Which of 14 crystals that contain mercury has a band gap of 0.406 eV, within 0.070 eV? Candidates are calculated one at a time with r2SCAN+D3(BJ) in VASP 6.6.1. Before these calculations, each structure was relaxed with PBEsol. The mean atomic mass of each candidate is already known:

```
candidate,mean atomic mass (u)
Cu2HgSiTe4 (I-42m),108.3
HgSiH2O4 (Pm),36.8
HgSe (zinc blende),139.8
ZnHg4Se5 (R3m),126.3
HgSe (P3_121),139.8
Hg2AsCl (R3m),127.9
Cd3HgTe4 (P-43m),131.0
Mg3HgSe4 (Pm),73.7
HgTe (zinc blende),164.1
Cd2HgSeS2 (P3m1),94.8
HgCdTe2 (P-4m2),142.1
Cd3HgSe4 (Pm),106.7
MgHgSi2S6 (R3),47.3
ZnHgSe2 (P6_3mc),106.0
```

Among crystals that contain mercury, earlier results show that a higher mean atomic mass mostly goes with a smaller band gap. This guides the choice of candidates.

The first candidate is Mg3HgSe4, with a band gap of 1.681 eV.

To lower the result, HgSe (zinc blende) is tried, with a higher mean atomic mass of 139.8 u. It gives 0.000 eV.

The linear estimate from the last two results is a mean atomic mass of about 123.8 u. The closest candidate left is ZnHg4Se5, at 126.3 u, which gives 0.000 eV.

This is too low, so the next candidate has a lower mean atomic mass: ZnHgSe2, with 106.0 u. It gives 0.291 eV.

From a straight line through the last two runs, the target lies near a mean atomic mass of 98.0 u. Cd2HgSeS2 (94.8 u) is nearest among the rest and gives 0.440 eV.

The search stops here, since this crystal matches 0.406 eV.